## The effective hole mass of crystals that contain silver and the search for a target value

Which of 10 crystals that contain silver has an effective hole mass of 1.773 mₑ, within 0.060 mₑ? To find out, the effective hole mass is calculated with r2SCAN in the unnamed plane-wave code for one candidate at a time. We begin from the band gap of the candidates, taken from earlier calculations and given in the table that follows.

\begin{tabular}{lrr}
\hline
candidate & structure & band gap (eV) \\
\hline
Ca2AlAgTe4 & I-42m & 2.02 \\
Mg2AlAgS4 & I-42m & 2.95 \\
AlGa2Ag3Se6 & C2 & 0.64 \\
CuAg2Se3C3N3 & Cm & 2.03 \\
Cd2AgCCl & Imma & 1.39 \\
LaAg2BiSe2O2 & P4mm & 0.73 \\
AgSbS & Pnma & 0.35 \\
Li4Cu3AgS4 & I-42m & 0.64 \\
Ag3TeC3S2N3 & Cm & 2.47 \\
ZnAg2SiSe2S2 & C2 & 1.25 \\
\hline
\end{tabular}

To guide the choice, we rely on earlier results for crystals that contain silver: in these, a larger band gap is mostly found together with a larger effective hole mass.

The first candidate is Li4Cu3AgS4. Its effective hole mass is 0.403 mₑ. We are below the target, so a crystal with a larger band gap comes next. For Ag3TeC3S2N3, with 2.47 eV, the value is 0.651 mₑ. Too low. Following the rule of thumb, we move to a larger band gap and calculate Mg2AlAgS4 (2.95 eV), which gives 1.766 mₑ. This crystal therefore meets the target of 1.773 mₑ within the tolerance, and the search ends after three runs.